To find the pressure at which Zr2SiGeO8 (R3m) has a lattice parameter c of 28.9619 Å (within 0.0300 Å), I ran a series of PBE calculations with VASP. We can run the calculation at 0, 1.5, 3 and 6 GPa and at no other setting.

A first calculation at 0 GPa comes out at 29.2543 Å. Because pressure usually shortens the lattice parameters, a result that is too high points toward 1.5 GPa. Running that setting gives 29.1117 Å. A linear estimate from the last two results points to roughly 3.1 GPa. Running at 3 GPa, the nearest setting to that, gives 28.9783 Å. That meets the target within the tolerance, so we can stop here.